### Picking a crystal by its heat capacity at 300 K from crystals that contain aluminium

Which of these 16 crystals that contain aluminium has a heat capacity at 300 K of 17.7 J/(K·mol of atoms), within 0.3 J/(K·mol of atoms)? We calculate the heat capacity at 300 K for one candidate at a time, using PET-OMAD-S in UPET 0.3.1.

For every candidate, the mean atomic mass is known in advance:

| candidate | structure | mean atomic mass (u) |
|---|---|---|
| Al2CdTe4 | I-4 | 96.68 |
| Li2Al2SiGe | P-4m2 | 28.09 |
| AlInHgSe4 | I-4 | 94.04 |
| TiAl3N4 | Pm-3m | 23.11 |
| GaAl3N4 | P-4m2 | 25.84 |
| AlMoB | Cmcm | 44.58 |
| Ga3AlAs4 | P-43m | 66.98 |
| AlAg | P-3m1 | 67.43 |
| Al3GaSb4 | P-4m2 | 79.71 |
| Al3Rh | Cu3Au type | 45.96 |
| TiAlN2 | P4/mmm | 25.72 |
| Al2GaAs2P | Cm | 50.75 |
| ZnAlRh2 | P4/mmm | 74.55 |
| Al4As3N | P-43m | 43.34 |
| Al4RhIr3 | Im-3m | 98.44 |
| Al2Cu | antifluorite | 39.17 |

We can use a trend seen in earlier results for crystals that contain aluminium. Those with a higher mean atomic mass mostly have a higher heat capacity at 300 K, which tells us where to look.

Our first candidate, AlMoB, gives 19.4 J/(K·mol of atoms).

Too high. So we look for a lower mean atomic mass and choose Li2Al2SiGe, at 28.09 u. Its result is 21.9 J/(K·mol of atoms).

The value for Li2Al2SiGe went the wrong way, even though its mean atomic mass suggested otherwise. So the mean atomic mass is not all that counts, and we continue. We are above the target, which points to a lower mean atomic mass. The next candidate is TiAl3N4, with a mean atomic mass of 23.11 u, and it gives 17.0 J/(K·mol of atoms).

A straight line through the last two results puts the target at a mean atomic mass of about 23.82 u. Of the crystals left, TiAlN2 comes nearest, with 25.72 u, and it gives 17.8 J/(K·mol of atoms).

So this is the crystal we were looking for, and the search stops here after four runs.